Locating the share of Se replaced by S at which GeSe (single layer) reaches a set mean nearest-neighbour distance

For GeSe (single layer), which share of Se replaced by S brings the mean nearest-neighbour distance to 2.388 Å, within 0.007 Å? Each trial is a PET-OMAD-S calculation in UPET 0.3.1. The available settings are 0, 25, 50, 75 and 100 %. There are no runs at any other setting.

The first run is at 50 % and gives 2.435 Å.

Too high, and one run alone gives no direction. At 25 % the result is 2.468 Å.

Draw a straight line through the last two points: it hits the target near 86 %. We take 75 %, the closest setting, and get 2.407 Å.

A straight line through the last two runs reaches the target at about 91 %. The nearest available setting is 100 %, which gives 2.371 Å.

No available setting hits 2.388 Å within the tolerance. The two neighbours 75 % and 100 % bracket it, and of these 100 % is closer, at 2.371 Å. Linear interpolation between them puts the target at about 88 %.

For reference, the runs just described, in the order they were carried out:

```
share replaced (%)  mean nearest-neighbour distance (Å)
50                                                2.435
25                                                2.468
75                                                2.407
100                                               2.371
```